For WMoO6 (P4/mmm), the biaxial strain in the (001) plane was sought at which the mean nearest-neighbour distance equals 1.924 Å to within 0.001 Å, using UPET with PET-OMat-S. Runs can be carried out at 0, +0.5, +1 and +1.5 % and at no other settings.

An initial calculation at 0 % resulted in 1.912 Å. As the result is too low and stretching a crystal usually moves its atoms apart, the search was moved accordingly. With +1 %, 1.923 Å was obtained. This is within the tolerance of the target, and the search was ended after two runs.